This search looked among 12 crystals that contain chlorine for one with a volume per atom of 18.58 Å³, within 0.40 Å³, calculating one candidate after another with LDA in VASP 6.6.1. Known values of the mean atomic mass for the candidates were as follows:

| candidate | mean atomic mass (u) |
|---|---|
| InCl (Cmc2_1) | 75.13 |
| Cs2InAgCl6 (Fm-3m) | 70.12 |
| ZrCl4 (P2/c) | 46.60 |
| CsCl (CsCl type) | 84.18 |
| AlCl (rock salt) | 31.22 |
| RbK2YCl6 (Fm-3m) | 46.53 |
| RbCl (CsCl type) | 60.46 |
| LiCl (zinc blende) | 21.20 |
| CsCdCl3 (P4/mmm) | 70.33 |
| AgCl (zinc blende) | 71.66 |
| BaHCl (P4/nmm) | 57.93 |
| NaCl (NiAs type) | 29.22 |

Earlier results for crystals that contain chlorine showed that those with a higher mean atomic mass mostly had a larger volume per atom. This guided the choice of candidates.

1. The search began with ZrCl4, which gave 25.20 Å³.
2. This was too high, so a crystal with a lower mean atomic mass came next: LiCl, whose mean atomic mass was 21.20 u. It gave 18.80 Å³.

That result was within the tolerance, and the search among the crystals ended with this one.